A target formation energy among crystals of space group P4/mmm

Goal: among 9 crystals of space group P4/mmm, one with a formation energy of −0.75 eV/atom, within 0.08 eV/atom. The formation energy is calculated per candidate with r2SCAN in VASP.

Known values of the mean nearest-neighbour distance from earlier calculations are given for all candidates in the table below.

| candidate | mean nearest-neighbour distance (Å) |
|---|---|
| CuPd2Sn | 2.77 |
| SrMgSe2 | 2.97 |
| NaSn2BiO6 | 2.17 |
| TaMo3 | 2.76 |
| Mg2ZnSnO4 | 2.26 |
| Hf2SnPb3O9 | 2.22 |
| SrSn2PbO6 | 2.20 |
| Sr3HfMn2O9 | 2.08 |
| Al4Ni3Ru | 2.50 |

Earlier results for crystals of space group P4/mmm suggest a rule. Those with a larger mean nearest-neighbour distance mostly show a higher formation energy, and this steers the choice.

First we calculate Hf2SnPb3O9: the formation energy is −2.42 eV/atom. The value is too low. CuPd2Sn, with a larger mean nearest-neighbour distance of 2.77 Å, comes next and gives −0.36 eV/atom. The last two results, joined by a straight line, point to a mean nearest-neighbour distance near 2.67 Å. Running TaMo3, whose mean nearest-neighbour distance of 2.76 Å is the nearest among those left, gives −0.12 eV/atom. Against expectation, TaMo3 moved the result away from the target. The mean nearest-neighbour distance alone does not decide, and the search continues. Since the value is above the target, the next choice is Al4Ni3Ru, whose mean nearest-neighbour distance is smaller at 2.50 Å. The result is −0.73 eV/atom. The result matches the target of −0.75 eV/atom, so this is the crystal sought. The search ends after four runs.